The search covers 12 crystals of 5 elements, with a target formation energy of -2.4553 eV/atom and a tolerance of 0.1000 eV/atom. The formation energy of one candidate at a time is calculated with PBEsol in GPAW. For each candidate, the mean nearest-neighbour distance from previous calculations is given in the table below.

```
candidate      structure  mean nearest-neighbour distance (Å)
NbW2MoSi6Ge2          Pm                                 2.62
BaSrZrGeO6         F-43m                                 2.12
SnPbSb2Cl2O4        Amm2                                 2.37
ZrHfTi2Si6Ge2         C2                                 2.61
AlInCdTe2S2           C2                                 2.44
CdCu2SnTeSe3        Ama2                                 2.47
AlGaIn2Sb2As2       Pmm2                                 2.58
CsRbTlSbCl6        F-43m                                 2.92
BaNaCeBiO6         F-43m                                 2.29
ZrHfTiGeO8          P222                                 1.89
CuAgHgPbS4           I-4                                 2.37
CsKPbH6O6             R3                                 1.33
```

Among crystals of 5 elements, those with a larger mean nearest-neighbour distance have mostly had a higher formation energy in earlier results, and the search uses this as a guide. Candidate 1 is ZrHfTi2Si6Ge2, and the result is -0.5926 eV/atom. With the result too high, the search turns to a smaller mean nearest-neighbour distance. ZrHfTiGeO8, with 1.89 Å, gives -2.9814 eV/atom. A linear estimate based on the last two results points to a mean nearest-neighbour distance of about 2.05 Å, and BaSrZrGeO6, the nearest remaining candidate at 2.12 Å, yields -2.8733 eV/atom. With the result too low, the search turns to a larger mean nearest-neighbour distance. BaNaCeBiO6, with 2.29 Å, gives -2.1972 eV/atom. The search ends without a match. From the results so far and the rule that guided the search, the wanted crystal should have a mean nearest-neighbour distance between 2.12 Å and 2.29 Å, but none of the untried candidates lies in that interval. The closest result was that of BaNaCeBiO6, at -2.1972 eV/atom.